## Search over biaxial strain in the (0001) plane for a prescribed volume per atom of V2Te2S (P-6m2)

At which biaxial strain in the (0001) plane does V2Te2S (P-6m2) attain a volume per atom of 21.66 Å³, within a tolerance of 0.09 Å³? Calculations with PBE in the unnamed plane-wave code are used to answer this. Calculations are available only at the following settings: -3.6, -2.4, -1.2 and 0 %.

An initial calculation at 0 % yields 22.36 Å³. With the value too high, the relation that stretching a crystal usually gives it more volume determines the side on which to continue. The run at -1.2 % returns 21.88 Å³.

Since the previous step moved toward the target without reaching it, the setting is advanced to -2.4 %, where the result is 21.42 Å³. For the neighbouring settings -2.4 % and -1.2 %, the calculated values enclose the target of 21.66 Å³. Neither is within the tolerance, so the search closes without a result. The closest value, 21.88 Å³, belongs to -1.2 %, and a linear estimate places the target near -1.8 %.